The question is which pressure brings the band gap of GaAlN2 (P-4m2) to 4.556 eV within 0.020 eV. It is answered by runs with HSE06@PBE in GPAW 26.7.0. The structures were relaxed with PBEsol before these calculations. Results can be obtained at 0, 4, 8, 12 and 16 GPa only.

The search begins at 0 GPa, which gives 4.181 eV. The first run used a setting at one end of the range. Its value was too low. Only settings on one side remain. The next run uses 4 GPa. It gives 4.357 eV. Joined by a straight line, the last two runs reach the target at about 8.5 GPa. So the next run is at 8 GPa, the nearest setting available. It gives 4.520 eV.

The result is still short of the target, though it moved the right way. The next run, at 16 GPa, gives 4.626 eV. The linear estimate from the last two runs is about 10.7 GPa. The next run uses the nearest available setting, 12 GPa, and gives 4.616 eV. No setting meets the target. The target 4.556 eV falls between the results for 8 GPa and 12 GPa, which are neighbours. Both miss the tolerance. The nearer one is 8 GPa, at 4.520 eV. Linear interpolation gives about 9.5 GPa.